For CuBr (zinc blende), the task is to find the share of Br replaced by I at which the density comes to 5.300 g/cm³, give or take 0.020 g/cm³. The runs were done with PBEsol in SIESTA. Since the calculations can only be done at 0, 25, 50, 75 and 100 %, the question really comes down to which of these settings gets closest.

A first run at 75 % gives 5.683 g/cm³. This is above the target. With only one point it is not clear in which direction to move, so I tried 25 % next, which gives 5.449 g/cm³. The direction was right and the step too small, so the next run goes further, to 0 %, with the result 5.307 g/cm³. This result is within the tolerance, which ends the search.